**Matching the minimum direct gap of K2TaNbO6 (P4mm) to a target through the biaxial strain in the (001) plane**

At which biaxial strain in the (001) plane does the minimum direct gap of K2TaNbO6 (P4mm) reach 4.193 eV, within 0.020 eV? Calculations with HSE06@PBE in GPAW answer this. Structures were relaxed beforehand with PBE. Runs are available only at -1.6, -0.8, 0, +0.8 and +1.6 %.

First result: 4.284 eV, at 0 %. Since the value is too high and one run leaves the direction open, we test -0.8 % and get 4.358 eV. A straight line through the last two runs reaches the target near +0.98 %. The nearest available setting, +0.8 %, gives 4.186 eV. This lies close enough to the target of 4.193 eV, and the search is complete after three runs.